Which of 12 crystals that contain aluminium reaches a minimum direct gap of 2.08 eV, within 0.10 eV, is settled by calculation. With PW91 in SIESTA, the candidates are treated one at a time.

Earlier calculations give the mean nearest-neighbour distance of every candidate. These values are collected in the following table.

| candidate | structure | mean nearest-neighbour distance (Å) |
|---|---|---|
| Li2Al3AgO6 | C2/m | 2.013 |
| YScAl2N4 | Pm | 1.973 |
| MgZnAl4O8 | F-43m | 1.945 |
| ScAl2InN4 | Pm | 1.964 |
| AlSb | zinc blende | 2.707 |
| YAlO3 | R-3c | 1.979 |
| Al2InAsP2 | P3m1 | 2.451 |
| AlCuS2 | I-42d | 2.304 |
| Al3AsP2 | Imm2 | 2.411 |
| ScAl2BN4 | Pm | 1.778 |
| Al7Sb4P3 | R3m | 2.517 |
| Sc5Al2N7 | I-4m2 | 2.042 |

For crystals that contain aluminium, previous results indicate that the mean nearest-neighbour distance and the minimum direct gap tend to move in opposite directions, those with a larger mean nearest-neighbour distance mostly having a smaller minimum direct gap. We use this to pick candidates. The search starts with ScAl2InN4. Its minimum direct gap is 2.31 eV. The result lies above the target. We therefore turn to a crystal with a larger mean nearest-neighbour distance, namely Li2Al3AgO6 (2.013 Å), and obtain 2.80 eV. With Li2Al3AgO6 the value moved the wrong way. The mean nearest-neighbour distance guides the search, but it does not decide everything, and we carry on. Since the value is too high, the next candidate is AlCuS2, with a larger mean nearest-neighbour distance of 2.304 Å. Its result is 1.90 eV. To bring the value up, we move to a smaller mean nearest-neighbour distance and take Sc5Al2N7, at 2.042 Å. The calculation gives 2.13 eV. With this, the crystal that matches the target of 2.08 eV has been found.